The task here is to find the pressure at which Fe8Co7Ni (P4/mmm) has a volume per atom of 11.33 Å³, allowing 0.02 Å³ either way. The calculations use PBE in VASP. I can only run the calculation at the following settings: 0, 3, 6 and 9 GPa.

I begin at 0 GPa, which gives 11.52 Å³.

My result is too high at this point. Since pressure lowers the volume per atom, the next setting should be 3 GPa. It gives 11.34 Å³. This is within the tolerance, so the search ends here.